We look for the strain along [010] under uniaxial stress at which the uniaxial stress of SnSeS (Cm) equals -1.2 GPa, allowing a tolerance of 0.2 GPa. The answer comes from calculations with PBE+D3(BJ) in VASP 6.6.1. Keep in mind that runs exist only for -2, -1, +1 and +2 %, so the answer must be one of these settings.

Run one is made at -2 %. It gives -2.2 GPa. The value so far is too low. Since more stretching needs more tensile stress, the next setting to try is +1 %, which gives 0.9 GPa. A straight line through the last two runs reaches the target at about -1.0 %. The nearest available setting is -1 %, which gives -1.1 GPa. This is within the tolerance, so the search ends here.

For reference, the runs described in this section are listed below in the order they were performed.

| strain (%) | uniaxial stress (GPa) |
|---|---|
| -2 | -2.2 |
| 1 | 0.9 |
| -1 | -1.1 |